The question is which of 10 crystals of space group P-4m2 has a density of 3.28 g/cm³, within 0.20 g/cm³. The density is calculated with PET-OMAD-S in UPET, one candidate at a time.

The mean atomic mass of every candidate is already known and is listed below.

```
candidate	mean atomic mass (u)
In4AsP3	78
Al4AsP3	34
YScPt2Sb2	128
MgHg3O4	86
NaLi2AgS2	35
Mg2TeSe	64
Ga4AsP3	56
InBN2	38
Sb2AsP	87
Al3InAs4	62
```

Among crystals of space group P-4m2, a higher mean atomic mass has generally gone together with a higher density in earlier results, which helps to decide which candidate to try.

1. First to be calculated is Al4AsP3, which comes out at 2.72 g/cm³.
2. To bring the result up, a crystal with a higher mean atomic mass is needed, and NaLi2AgS2, with a mean atomic mass of 35 u, gives 3.19 g/cm³.

The result lies within the allowed deviation from the target, and this crystal ends the search.